Crystals that contain tantalum with a prescribed shear modulus

The question is which of 12 crystals that contain tantalum has a shear modulus of 177 GPa, within 5 GPa. The shear modulus is calculated with PET-MAD-S 1.6 in UPET, one candidate at a time.

The volume per atom of each candidate, known from earlier calculations, is listed below.

\begin{tabular}{lr}
\hline
candidate & volume per atom (Å³) \\
\hline
TaNbMo2 (P2/m) & 16.77 \\
TaVN2 (Pmm2) & 9.79 \\
Ta3NbC4 (I4/mmm) & 11.15 \\
TaNb2Si3C6 (P3m1) & 12.26 \\
Ti2Ta2Si3Ge (Pmmm) & 15.38 \\
Ti3TaZn2Si2 (Cmcm) & 14.90 \\
Ti2TaSiC2 (P6\_3mc) & 12.31 \\
TaWSiC (P3m1) & 13.07 \\
Ta2Nb3C2N3 (Amm2) & 11.13 \\
ZrTa3Nb2Sn2 (Pmm2) & 19.16 \\
TaAlRu (Amm2) & 15.29 \\
Ta2NbC3 (Immm) & 11.16 \\
\hline
\end{tabular}

Among crystals that contain tantalum, a larger volume per atom has mostly come with a lower shear modulus in earlier results, which guides the selection.

1. The first candidate is TaNb2Si3C6, with a shear modulus of 114 GPa.
2. This result is too low, so a crystal with a smaller volume per atom is taken next: Ta2Nb3C2N3, with a volume per atom of 11.13 Å³. It gives 179 GPa.

The result meets the target of 177 GPa within the tolerance, so this is the crystal sought.